Goal: a lattice parameter a of 4.121 Å for MgPbSe2 (R-3m), within 0.002 Å, by choosing the share of Pb replaced by Sn. Method: PBE, run in VASP. Only the settings 0, 33.3, 66.7 and 100 % are open to us.

We begin at 100 %. The result is 4.100 Å. The first run used an extreme setting. Its value is too low. Only settings on one side remain. The next run uses 66.7 %. It gives 4.110 Å. Fitting a straight line to the last two runs gives about 30 %. So the next run is at 33.3 %. It gives 4.120 Å. This falls within the tolerance. No further runs are needed.